**Tuning the mean nearest-neighbour distance of ZnGeO2 (C2/m) by pressure**

Calculations with rev-vdW-DF2 in VASP were used to determine at which pressure the mean nearest-neighbour distance of ZnGeO2 (C2/m) came to 2.032 Å, within 0.001 Å. The calculations were restricted to the settings 0, 1.5, 3, 4.5 and 6 GPa, and no other values were accessible.

At 0 GPa, the first run gave 2.045 Å. The result up to this point had been too high. As pressure usually brings the atoms closer together, 1.5 GPa lay on the side that should correct this, and it gave 2.041 Å. A straight line through the last two runs reached the target at about 4.9 GPa. The nearest available setting was 4.5 GPa, which gave 2.035 Å. Drawing a straight line through the last two results placed the target near 6.0 GPa. The closest setting available was 6 GPa, and it gave 2.032 Å. Since this fell within the tolerance, the search stopped after four runs.